Density of WO3 (P4/ncc) as a function of strain along [110] under uniaxial stress

At which strain along [110] under uniaxial stress does the density of WO3 (P4/ncc) reach 6.92 g/cm³, within 0.03 g/cm³? This is determined by calculations with PBEsol in the unnamed plane-wave code. No settings other than -3, -1.5, 0, +1.5 and +3 % were considered in the calculations.

The value obtained in the first run, at 0 %, is 7.10 g/cm³. The next run used +1.5 %, which gave 6.94 g/cm³. This setting was chosen on the side indicated by physics, since stretching a crystal usually lowers its density and the preceding value was too high. The deviation from the target is within the tolerance. The search was therefore closed.